## Search for the share of Sb replaced by P that sets the density of AlSb (zinc blende)

We determine, with PBE calculations in VASP 6.6.1, the share of Sb replaced by P that brings the density of AlSb (zinc blende) to 3.8 g/cm³ within 0.1 g/cm³. Calculations are available only at 0, 25, 50, 75 and 100 %.

We start at 100 %, which gives 2.3 g/cm³.
The value from the first run, at the end of the range, is too low. The search therefore continues on the one remaining side with 75 %, which yields 2.9 g/cm³.
The last step went in the right direction but not far enough, so the next run is at 25 %. It gives 3.8 g/cm³.
The result lies within the tolerance, so the search stops here.